## Searching crystals of space group Cmcm for a wanted Debye temperature

We have 12 crystals of space group Cmcm. We want one with a Debye temperature of 215.8 K, give or take 20.0 K. Each candidate is calculated separately with r2SCAN in VASP. First, the known values. Earlier calculations give each candidate's mean nearest-neighbour distance, as listed here.

| candidate | mean nearest-neighbour distance (Å) |
|---|---|
| VAlO4 | 1.74 |
| ThAl | 2.91 |
| Sn | 2.83 |
| CsPbI3 | 3.37 |
| Al2Ru | 2.57 |
| K2NiAs2 | 2.73 |
| ScVO4 | 1.77 |
| Hf3AlN | 2.36 |
| MgVO3 | 1.83 |
| Al3SbAs2 | 2.62 |
| ThAu | 3.02 |
| ZrSi2 | 2.57 |

For crystals of space group Cmcm, a larger mean nearest-neighbour distance mostly goes with a lower Debye temperature. That is what earlier results show. So it guides which candidate we pick.

We start with Al2Ru. The result is 557.4 K.

Too high. We move to CsPbI3, whose mean nearest-neighbour distance is larger at 3.37 Å. That gives 104.0 K.

Use the last two results for a linear estimate. It gives a mean nearest-neighbour distance near 3.17 Å. The best match left is ThAu, at 3.02 Å, which gives 149.8 K.

Too low. We move to Sn, whose mean nearest-neighbour distance is smaller at 2.83 Å. That gives 194.9 K.

Draw a straight line through the last two results. It puts the target at a mean nearest-neighbour distance of about 2.74 Å. Of the crystals left, K2NiAs2 comes nearest, at 2.73 Å. It gives 218.5 K.

This meets 215.8 K within the tolerance. So the search has found its crystal.